Using r2SCAN in GPAW, candidates from 10 films that contain silicon are calculated in turn to find an ionisation energy of 7.5 eV, within 0.2 eV. Mean nearest-neighbour distance of each candidate, from earlier calculations:

```
candidate	crystal structure	film	mean nearest-neighbour distance (Å)
NaAlSi(100)	P4/nmm	12.3 Å	2.706
SiO2(10-10)	R32	4.6 Å	1.609
TiSiO4(010)	Pmc2_1	15.3 Å	1.657
Mg2Si(111)	antifluorite	11.0 Å	2.709
Ba2Si(111)	antifluorite	18.5 Å	3.473
Si3C(11-20)	P3m1	6.7 Å	1.970
SiGe2C(11-20)	P3m1	8.8 Å	2.071
HfSiC2(11-20)	P3m1	5.0 Å	1.910
Rb2SiF6(110)	Fm-3m	9.2 Å	1.968
Si2GeN4(010)	P2_1/m	4.4 Å	1.697
```

For films that contain silicon, earlier calculations found a lower ionisation energy mostly where the mean nearest-neighbour distance is larger. The next candidate is picked on that basis.

TiSiO4(010) is calculated first and gives 6.8 eV. That is below the target, so the next candidate should have a smaller mean nearest-neighbour distance: SiO2(10-10), whose mean nearest-neighbour distance is 1.609 Å. It gives 7.4 eV. This is the crystal sought, and the search ends.